# Screening crystals that contain magnesium by band gap

We calculate the band gap of 10 crystals that contain magnesium with PBE in VASP, one candidate at a time, until one comes within 0.10 eV of 2.28 eV. For reference, the candidates and their mean nearest-neighbour distances from earlier calculations are:

```
candidate     structure  mean nearest-neighbour distance (Å)
Mg2HfSiO6            R3                                 1.90
SrMgSO              R3m                                 2.51
Mg4HgTe5           Imm2                                 2.82
MgAlInO4           Imma                                 1.99
Mg4ZnO5            Immm                                 2.12
Mg3Au             P-3c1                                 2.79
LiMgHg     half-Heusler                                 2.77
Mg2Ni            I4/mcm                                 2.65
MgCdSn2O6            R3                                 2.09
Mg7ZnS8            P3m1                                 2.43
```

In earlier results for crystals that contain magnesium, the band gap was mostly smaller where the mean nearest-neighbour distance was larger. We use that to pick the next candidate.

We start with Mg7ZnS8, which gives 3.12 eV.

Too high, so we pick a candidate with a larger mean nearest-neighbour distance. Mg2Ni has 2.65 Å and gives 0.00 eV.

Drawing a straight line through the two latest results, we expect the target near a mean nearest-neighbour distance of 2.49 Å. The closest remaining candidate is SrMgSO (2.51 Å), which gives 2.27 eV.

This crystal meets the target within the tolerance. The search took three runs in total.